Tuning the formation energy of In8Te2Se3S3 (P3m1) by share of In replaced by Al

This search finds the share of In replaced by Al that brings the formation energy of In8Te2Se3S3 (P3m1) to -0.55 eV/atom, with a tolerance of 0.01 eV/atom. All runs were done with PBE+D3(BJ) in the unnamed code. Keep in mind that the calculations are available at 0, 12.5, 50, 75 and 100 % and at no other settings.

Run 1 is at 12.5 % and yields -0.46 eV/atom. Too high. One run is not enough to know which way to go, so the next run is at 0 %. It gives -0.45 eV/atom. That moved away from the target. We switch to the other side and run at 50 %, which gives -0.51 eV/atom. The last two runs suggest, by a straight line, a setting of about 83 %. At 75 %, the closest available, the result is -0.55 eV/atom. That result is close enough to the target, and the search ends.